### Search over pressure for a target minimum direct gap of GeC (P6_3/mmc)

Target: minimum direct gap of GeC (P6_3/mmc) equal to 0.578 eV (tolerance 0.020 eV). Varied: pressure. Method: r2SCAN+D3(BJ), VASP. The permitted settings are 0, 0.5, 1, 1.5 and 2 GPa. No other values can be requested.

Starting value: 0.807 eV at 0 GPa.

After the first run, at a boundary setting, the value exceeded the target. The search continues on the one remaining side with 0.5 GPa, which yields 0.725 eV.

A straight line through the last two runs reaches the target at about 1.40 GPa. The nearest available setting is 1.5 GPa, which gives 0.565 eV.

That lies within the tolerance, so no further runs are made.